This part of the report searches for the pressure that gives Si3Ge5 (P3m1) a maximum zone-centre phonon frequency without LO shift of 484.8 cm⁻¹, within 2.0 cm⁻¹, based on calculations with PBE in GPAW. Only the settings 0, 2, 4 and 6 GPa were available for the runs.

At 0 GPa, the first calculation gives 456.0 cm⁻¹. A value below the target was obtained in the first run, which used a setting at one end of the range. The search is therefore continued on the one remaining side, with 2 GPa. The result is 470.5 cm⁻¹.

From a linear estimate based on the last two runs, the target should be reached at about 4.0 GPa. Running at the nearest available setting, 4 GPa, gives 483.9 cm⁻¹. As this falls within the allowed deviation from 484.8 cm⁻¹, the search stopped here, having taken three runs in total.